Mo4Te5S3 (Pm): locating the biaxial strain in the (001) plane that yields a chosen band gap

The aim is to find the biaxial strain in the (001) plane that brings the band gap of Mo4Te5S3 (Pm) to 0.48 eV, within a tolerance of 0.02 eV. The calculations are carried out with PBE+D3(BJ) in GPAW. It should be recorded that runs were possible at -1.5, 0, +1.5 and +3 % and at no other settings.

The initial run at 0 % returned 0.56 eV. As the value is too high and the direction is not yet known, a second point was calculated at −1.5 %. The result was 0.58 eV.

That step increased the distance to the target. The search was therefore continued on the other side, at +1.5 %, giving 0.48 eV. This result falls within the accepted tolerance around the target of 0.48 eV. No further setting was tested.